# On the thickness of a film with (110) faces required for a target band gap in ZnCdO2 (P4/mmm)

Calculations with r2SCAN in the unnamed code serve to establish the thickness of a film with (110) faces at which ZnCdO2 (P4/mmm) attains a band gap of 0.178 eV, within 0.010 eV. The available runs are restricted to the settings 4.6, 6.9, 9.2 and 11.5 Å.

The search starts at 9.2 Å, where the result is 0.297 eV. This is above the target, and a single run does not show in which direction to move. A second run is therefore made at 11.5 Å. It gives 0.185 eV. The value is within the tolerance of the target, so the search stops here, after two runs in total.